The Fermi velocity of crystals that contain gallium: a screening study

Which of 12 crystals that contain gallium has a Fermi velocity of 10.08 ×10⁵ m/s, within 0.30 ×10⁵ m/s? The Fermi velocity is calculated with HSE06 in the unnamed plane-wave code, one candidate at a time.

For each candidate, the volume per atom from previous calculations is given in the table below.

| candidate | structure | volume per atom (Å³) |
|---|---|---|
| GaCo | CsCl type | 11.44 |
| GaTe | rock salt | 25.03 |
| VGa | Cmcm | 13.88 |
| GaSe | rock salt | 20.46 |
| BaGa2 | P6/mmm | 29.27 |
| GaSb | rock salt | 23.62 |
| Nb2GaC | R3m | 14.25 |
| Nb2GaC | R-3m | 14.48 |
| V2Ga | I4/mmm | 13.62 |
| Ga2PN | P4/mmm | 13.25 |
| V2GaC | R3m | 11.53 |
| Ta2GaC | R3m | 14.13 |

As a guide, earlier data on crystals that contain gallium show that the Fermi velocity is mostly higher for those whose volume per atom is larger.

The first candidate is V2Ga, with a calculated Fermi velocity of 4.73 ×10⁵ m/s. Since the value falls short of the target, a crystal with a larger volume per atom is chosen next. This is GaSb, at 23.62 Å³, which gives 12.46 ×10⁵ m/s. Drawing a straight line through the two latest results gives a volume per atom of roughly 20.54 Å³. Among the candidates left, GaSe (20.46 Å³) is closest and gives 10.27 ×10⁵ m/s. The search ends here, since this crystal meets the target within the tolerance.